Among 8 point defects in crystals that contain selenium, a crystal with a change in volume per atom of 0.291 %, within 0.040 %, is sought. Calculations with r2SCAN+D3(BJ) in VASP are carried out for one candidate after another.

The distance to the site's neighbours of each candidate, known from earlier calculations, is listed in the following table.

```
candidate   crystal structure                      defect  mean distance to neighbours (Å)
Mo4SeS7                  P3m1                    4.76% As                             2.53
GaTlTeSe                  R3m  Br-doped, cell of 28 atoms                             2.70
TiMoTe2Se2               P3m1   P-doped, cell of 24 atoms                             2.39
W4SeS7                   P3m1  As-doped, cell of 36 atoms                             2.53
Mo4TeSe5S2               P3m1  Cl-doped, cell of 36 atoms                             2.53
TiMoSeS3                 P3m1  Nb-doped, cell of 24 atoms                             2.49
ZrSnSeS3                 P3m1  Sb-doped, cell of 24 atoms                             2.90
SiSe2                    Ibam   P-doped, cell of 36 atoms                             2.23
```

For point defects in crystals that contain selenium, earlier results indicate that the distance to the site's neighbours and the change in volume per atom mostly rise together. Candidates were therefore chosen on this basis.

The search begins with Sb-doped ZrSnSeS3, which gives 1.364 %. The last value lies above the target. Moving to a smaller distance to the site's neighbours, Mo4SeS7 with 4.76% As (2.53 Å) is calculated, and -0.334 % is obtained. A straight line through the last two results puts the target at a distance to the site's neighbours of about 2.67 Å. Of the remaining candidates, Br-doped GaTlTeSe comes closest with 2.70 Å, and it gives 0.304 %. The target 0.291 % is thereby met, so this crystal was taken as the one looked for.